### Selection of a crystal by density of states near the Fermi level from films that contain lead

The question is which of 10 films that contain lead has a density of states near the Fermi level of 0.448 states/eV per atom, within 0.020 states/eV per atom. The density of states near the Fermi level is calculated with PBEsol in GPAW, one candidate at a time. Earlier calculations give the mean nearest-neighbour distance for each candidate, as shown below.

| candidate | crystal structure | film | mean nearest-neighbour distance (Å) |
|---|---|---|---|
| AlPb(100) | C2/m | 10.6 Å | 2.9784 |
| Si2Ge3Pb(010) | Imm2 | 18.4 Å | 2.4639 |
| LaInPb2(111) | – | 8 Å, Pb at the surface | 3.2830 |
| PbSb2(001) | – | 7 Å, Sb at the surface | 3.3553 |
| Pt4Si2GePb(001) | – | 7 Å, Pb at the surface | 2.4424 |
| Pt2SnPb(10-10) | – | 7 Å, Pb at the surface | 2.6819 |
| Ge2Sn3Pb(010) | Imm2 | 20.1 Å | 2.7063 |
| Si5Pb(11-20) | P3m1 | 4.0 Å | 2.4607 |
| BaPb(001) | Cmcm | 12.0 Å | 3.3444 |
| GePb3C2(11-20) | P3m1 | 3.9 Å | 2.1444 |

Earlier results for films that contain lead show that those with a larger mean nearest-neighbour distance mostly have a higher density of states near the Fermi level, and this trend guided the choice.

A calculation for LaInPb2(111), the first candidate, yields 0.498 states/eV per atom.

The result lies above the target, and the search moves to a smaller mean nearest-neighbour distance. For AlPb(100) (2.9784 Å) the calculation yields 0.597 states/eV per atom.

The value for AlPb(100) departs from the expected trend, and the mean nearest-neighbour distance is therefore not all that counts. Since the value exceeds the target, the next candidate is Pt2SnPb(10-10), whose mean nearest-neighbour distance is smaller at 2.6819 Å. Its result is 0.441 states/eV per atom.

Its result meets the target of 0.448 states/eV per atom within the tolerance, which identifies it as the crystal sought.